Among 15 crystals of space group P3m1, one is sought whose minimum optical phonon frequency is 55 cm⁻¹, within 4 cm⁻¹. Each candidate is calculated in turn, using MACE-MPA-0 in MACE.

The table below lists the bulk modulus of each candidate. These values come from earlier calculations.

```
candidate    bulk modulus (GPa)
Ge3Sn2C                   61.83
GaIn5As5P                 54.06
Al3In3As2N4              100.40
HfNbN                    207.25
TiMnBiAs                  68.15
Cd2TeSe                   35.99
Al2CuPt2                 145.65
In2NiCu2Au               111.06
AlIn3Sb3N                 46.57
MgZnO2                   125.94
NbMoSiC                  212.01
AlIn5Pt3                  84.91
CrMoN2                   365.46
MgHgTeSe                  37.58
ZnBeCdSe3                 55.70
```

Earlier work on crystals of space group P3m1 gives a rule. A higher bulk modulus mostly means a higher minimum optical phonon frequency. The search follows this rule.

NbMoSiC is the first candidate. Its minimum optical phonon frequency is 119 cm⁻¹.

This is too high. So the next candidate should have a lower bulk modulus. It is Ge3Sn2C, with a bulk modulus of 61.83 GPa. It gives 42 cm⁻¹.

A linear estimate from the last two results places the target near a bulk modulus of 87.19 GPa. The closest remaining candidate is AlIn5Pt3 (84.91 GPa). It gives 39 cm⁻¹.

The result for AlIn5Pt3 moved away from the target. This goes against the rule of thumb. So the bulk modulus is not all that counts. The search goes on. Since the value is below the target, the search moves to a higher bulk modulus. In2NiCu2Au, at 111.06 GPa, yields 57 cm⁻¹.

This crystal is the one sought. The search took four runs.